Question for this entry: at which pressure does the minimum direct gap of NaBiS2 (R-3m) come to 2.862 eV (within 0.006 eV)? I answer it with PBE0 runs in VASP. The crystal structures had been relaxed with PBEsol before these calculations. Runs are possible at 0, 1.5, 3 and 4.5 GPa and at no other setting.

Starting at 4.5 GPa, I get 2.822 eV. My starting point was already at the end of the range, and the result there was too low. That leaves only one direction to go, so the next run was 3 GPa, which gave 2.864 eV. Close enough to 2.862 eV. Search done.